**Search among crystals that contain hafnium for a crystal with a prescribed Young's modulus**

The search concerned 15 crystals that contain hafnium. A Young's modulus of 195.2 GPa, with a tolerance of 9.0 GPa, was to be found, and the candidates were calculated one at a time at the PET-OMat-S level with UPET 0.3.1. The candidates are listed below together with their formation energy, taken from earlier calculations.

```
candidate,structure,formation energy (eV/atom)
Hf4Sn2CN,P-3m1,-0.94
HfNb2N3,P2/m,-1.23
Hf2Ti2CrC5,R-3m,-0.66
Hf2TiCrN4,P2/m,-1.43
Hf8Al3Ge,P422,-0.37
Hf4PtSnC4,P3m1,-0.23
HfInFeCo,F-43m,-0.18
HfTi2VN4,P2/m,-1.57
HfTiN2,P4/mmm,-1.78
HfSi4GeN8,P1,-0.88
ZrHfV4H8,I-4,-0.33
Hf2VC3,P2_1/m,-0.75
Zr3HfNb2C3N3,Pm,-1.26
HfCo3,R-3m,-0.22
ZrHfAl4C5,R3m,-0.44
```

For crystals that contain hafnium, it was found earlier that the Young's modulus is mostly lower where the formation energy is higher. This trend is used in selecting candidates.

1. The calculations began with HfTiN2, whose Young's modulus came out as 358.0 GPa.
2. Since the last result was too high, a candidate with a higher formation energy was taken. For Hf4Sn2CN (-0.94 eV/atom), 196.4 GPa was obtained.

This crystal is therefore the one that was sought, and the search is ended.